We're looking among 11 crystals of space group Pmmm that contain nitrogen for one with a density of states near the Fermi level of 0.19 states/eV per atom, give or take 0.01 states/eV per atom. Each candidate is calculated with PBE in VASP 6.6.1, one after the other. From earlier calculations, we already know the mean nearest-neighbour distance of each candidate:

| candidate | mean nearest-neighbour distance (Å) |
|---|---|
| Hf2TiRuN4 | 2.1860 |
| ZrHf3C3N | 2.3110 |
| Zr3TiN4 | 2.2359 |
| Hf2RuWN4 | 2.2118 |
| ZrHfTi2N4 | 2.1990 |
| Na3Cu3AsN | 2.2444 |
| Be3BiN | 1.9675 |
| ZrHfNb2N4 | 2.2339 |
| Hf2RuSiN4 | 2.0747 |
| AlIn3AsN3 | 2.2377 |
| Hf4CN3 | 2.2683 |

The choice is guided by earlier results for crystals of space group Pmmm that contain nitrogen, in which a larger mean nearest-neighbour distance mostly came with a lower density of states near the Fermi level.

For the first run we take Hf2RuWN4 and get 0.55 states/eV per atom.

The value is above the target, so we move to ZrHf3C3N, with its larger mean nearest-neighbour distance of 2.3110 Å. It gives 0.18 states/eV per atom.

This is close enough to the target of 0.19 states/eV per atom, so the search can stop with this crystal.